We want to find, among 9 crystals that contain hafnium, a crystal whose electronic permittivity is 4.63, allowing 0.04. The electronic permittivity is calculated for one candidate after another with r2SCAN+D3(BJ) in the unnamed code. The structures used here were not relaxed with the same method. They had been relaxed earlier with r2SCAN. For each candidate the band gap is known from earlier calculations, and the values are as follows.

```
candidate       band gap (eV)
Zr3HfO8 (P1)            4.219
SrHfO3 (R-3)            5.215
HfO2 (P2_1/c)           4.593
HfCdO3 (R-3)            3.577
ZrHf3O8 (P1)            4.422
MgHfO3 (R-3)            5.620
ZrHfO4 (Pc)             4.340
ThHf2O6 (C2/m)          5.617
HfZnO3 (R-3)            4.607
```

Earlier results for crystals that contain hafnium show that those with a larger band gap mostly have a lower electronic permittivity, and this guides the choice.

1. The first candidate is HfO2, and its electronic permittivity comes out as 4.54.
2. Since the value is too low, we pick a candidate with a smaller band gap. That is ZrHf3O8, at 4.422 eV, which yields 4.62.

ZrHf3O8 meets the target with 4.62, after two runs.